Target minimum direct gap for Na4SiGeO6 (Cm): search over pressure

Calculations with PBEsol0 in the unnamed plane-wave code are used to determine the pressure at which the minimum direct gap of Na4SiGeO6 (Cm) equals 5.866 eV, within 0.030 eV. Structural relaxation preceded these calculations and was carried out with PBE. Runs can be performed at 0, 3, 6 and 9 GPa, and at no other setting.

The first run, at 3 GPa, gives 6.093 eV. Too high so far. The direction cannot be inferred from a single run, so the next run is at 6 GPa, with a result of 6.288 eV. A straight line through the last two runs reaches the target at about -0.5 GPa. The nearest available setting is 0 GPa, which gives 5.867 eV. The deviation from the target is within the tolerance. The search therefore ends.